The search ran over 12 crystals with the half-Heusler structure that contain antimony, looking for a lattice parameter a of 6.31 Å within 0.02 Å. Candidates were calculated one after another with WC in Quantum ESPRESSO 7.5. What we knew going in was the mean atomic mass of each candidate, shown below.

```
candidate	mean atomic mass (u)
ScPdSb	91.05
ScNiSb	75.14
YNiSb	89.79
TiCoSb	76.19
MnNiSb	78.46
MnCuSb	80.08
TaFeSb	119.52
LuNiSb	118.47
VFeSb	76.18
ScPtSb	120.60
MnPdSb	94.37
NbFeSb	90.17
```

The choice was guided by earlier results for crystals with the half-Heusler structure that contain antimony, where those with a higher mean atomic mass mostly also had a larger lattice parameter a.

The search began with TaFeSb, at 5.90 Å. The value was too low. Next came ScPtSb, a crystal with a higher mean atomic mass (120.60 u), and it gave 6.32 Å. This was the crystal we wanted, so we stopped there.